We sought the strain along [001] under uniaxial stress at which the basal-plane product of resistivity and mean free path of Al (fcc) reaches 5.14 ×10⁻¹⁶ Ω m², within 0.01 ×10⁻¹⁶ Ω m², using PBE calculations in VASP. Runs can be performed at -2, -1, +1 and +2 %, and at no other setting.

At −1 %, the first calculation gave 5.05 ×10⁻¹⁶ Ω m². The result fell short of the target. A second run at −2 % was needed to see which way to move, and it gave 5.04 ×10⁻¹⁶ Ω m². Since the last step led away from the target, the next run was placed at +2 % in the opposite direction. It yielded 5.15 ×10⁻¹⁶ Ω m². This meets the tolerance. In total, the search required three runs.